We searched 9 crystals of space group I4_1/a for a minimum direct gap of 4.515 eV (tolerance 0.100 eV), calculating one candidate after another with LDA in GPAW. The crystal structures had been relaxed beforehand with r2SCAN. The mean atomic mass is already known for each candidate:

```
candidate  mean atomic mass (u)
NbO2                      41.63
ZrHfO4                    55.62
HfGeO4                    52.52
CaCu2O4                   33.02
YVO4                      33.97
BaWO4                     64.19
ScVO4                     26.65
LuVO4                     48.32
ZnCu2O4                   36.64
```

The choice is guided by earlier results for crystals of space group I4_1/a: in these, a higher mean atomic mass usually comes with a larger minimum direct gap.

1. For ZnCu2O4, the first candidate, the minimum direct gap is 0.587 eV.
2. The value is too low, so the next candidate, BaWO4, has a higher mean atomic mass (64.19 u). It yields 4.472 eV.

This crystal matches the target of 4.515 eV, and the search stops.